Here we have 12 crystals of three elements. We want one whose effective electron mass is 0.988 mₑ, give or take 0.060 mₑ. The runs use PBE in Quantum ESPRESSO, one candidate at a time. For each candidate, earlier calculations provide the band gap. The following table collects them.

\begin{tabular}{lr}
\hline
candidate & band gap (eV) \\
\hline
SrHfO3 (cubic perovskite) & 3.8 \\
GeSnO3 (Amm2) & 1.0 \\
Mg2Zn3O5 (R-3m) & 1.7 \\
Cu5AgI6 (Pm) & 1.0 \\
Si3GeO8 (Cmmm) & 3.6 \\
LiSbTe2 (R-3m) & 0.7 \\
NbAlO4 (I4\_1/a) & 2.9 \\
Sc3InN4 (R-3m) & 0.7 \\
Al3In5N8 (P3m1) & 0.3 \\
Sc3AlO6 (Cm) & 3.7 \\
Sc5InN6 (Cmmm) & 0.4 \\
WSnO5 (I4mm) & 2.0 \\
\hline
\end{tabular}

Among crystals of three elements, a larger band gap mostly goes with a larger effective electron mass. Earlier results show this. It guides our choice. The search begins with Al3In5N8, which gives 0.081 mₑ. This lies below the target. So we move to a larger band gap. WSnO5 has 2.0 eV and gives 1.001 mₑ. With this crystal the search is complete.